Finding the thickness of a film with (11-20) faces that gives Al2GaInP4 (P3m1) the ionisation energy we want

At which thickness of a film with (11-20) faces does Al2GaInP4 (P3m1) reach an ionisation energy of 5.849 eV, within 0.020 eV? We answer that by running PBEsol calculations in VASP. The runs are limited to 3.9, 5.9, 7.8 and 9.8 Å, with nothing in between.

Our first run is at 9.8 Å, and it comes out at 5.504 eV. Here the first run already used the outermost setting and landed too low. With only one side left to try, we take 5.9 Å, and the result is 5.663 eV.

Right direction, not enough. Next we try 3.9 Å, further along, and get 5.848 eV. That lands inside the tolerance around the target of 5.849 eV, so we stop.